The task is to find the biaxial strain in the (100) plane that brings the density of Mg3CdF8 (Cmmm) to 3.725 g/cm³, within 0.010 g/cm³. Each run is a calculation with PBEsol in VASP. Only the settings -1.5, 0, +1.5 and +3 % are available for the calculations.

We begin at −1.5 %. The result is 3.987 g/cm³.

The value so far is too high. We know that stretching a crystal usually lowers its density. This tells us which side to search. The next setting is 0 %, and it gives 3.899 g/cm³.

The linear estimate is +3.0 %. Of the available settings, +3 % is nearest. It yields 3.731 g/cm³.

The result agrees with the target 3.725 g/cm³ within the tolerance. We stop after three runs.

The table that follows repeats each run described above. The runs are given in the order in which they were made.

\begin{tabular}{lr}
\hline
strain (\%) & density (g/cm³) \\
\hline
-1.5 & 3.987 \\
0 & 3.899 \\
3 & 3.731 \\
\hline
\end{tabular}